We seek the share of Zn replaced by Mg at which ZnTe (zinc blende) attains a lattice parameter a of 6.5194 Å, within 0.0200 Å, using SevenNet-l3i5 calculations in SevenNet 0.13.0. Calculations are, however, available only at 0, 25, 50, 75 and 100 %, so the answer must be drawn from these settings alone.

We begin at 0 %, which gives 6.1857 Å. 50 % is taken next, because the first run, made at the outermost setting, returned a value that was too low and so left only one direction open. The value at 50 % is 6.3555 Å. On a linear estimate, the target should be met at approximately 98 %. The closest setting on offer is 100 %, and there the result is 6.5182 Å. This agrees with the target of 6.5194 Å to within the tolerance, and the search ends after three runs.